Finding a given electron affinity among films that contain carbon

This entry searches 9 films that contain carbon for one whose electron affinity is 4.439 eV to within 0.100 eV. Candidates are calculated one after another with PBE, using VASP. Values of the band gap from earlier calculations are available for all candidates and are shown below.

```
candidate       crystal structure    film  band gap (eV)
Al4SiC2(11-20)               R-3m   7.1 Å          0.294
CaC2(001)                    Cmcm   9.5 Å          0.183
Si2SnC3(100)                 Imm2   9.7 Å          0.331
Sc2SeC(11-20)                R-3m   3.5 Å          1.546
Si2CN4(100)                  Aea2   5.5 Å          3.545
Ge4SnC(11-20)                P3m1   3.9 Å          0.279
Al4C3(10-11)                 R-3m  14.4 Å          1.383
SnGeSiC(11-20)               P3m1   7.5 Å          0.158
BaCO3(11-20)                  R3m  10.8 Å          3.874
```

Earlier results for films that contain carbon point to a tendency for the electron affinity to be smaller when the band gap is larger, and the search makes use of this. The first candidate is Al4SiC2(11-20), with a calculated electron affinity of 3.849 eV. Since the result lies below the target, the next candidate should have a smaller band gap. The crystal SnGeSiC(11-20), with 0.158 eV, gives 4.383 eV. With this the result falls inside the tolerance, which identifies the crystal that was looked for.